Strain along [100] under uniaxial stress required for a target transverse strain in OsSb2 (Pnnm)

This section finds, by PET-OMat-S calculations in UPET 0.3.1, the strain along [100] under uniaxial stress at which the transverse strain of OsSb2 (Pnnm) comes within 0.070 % of 0.327 %. Calculations are available only at -2, -1, +1 and +2 %.

The first run, at -2 %, gives 0.699 %. The result is too high. The next setting, -1 %, was taken on the side indicated by the fact that a crystal that is stretched in one direction usually shrinks across it. It gave 0.351 %. This meets the target within the tolerance. No further runs were made.